I want to know at which share of Sr replaced by Mg the volume per atom of SrO (rock salt) comes to 8.7 Å³, within 0.4 Å³. To find out, I run LDA calculations in Quantum ESPRESSO 7.5. For this question, I am limited to 0, 25, 50, 75 and 100 %.

I start with a run at 25 % and obtain 14.9 Å³. Since the result lies above the target and one run says nothing about the direction, I add a run at 50 %, which gives 13.4 Å³. The direction was right and the step too small. At 100 %, further on, the value is 9.0 Å³. This is within the tolerance, so the search ends here.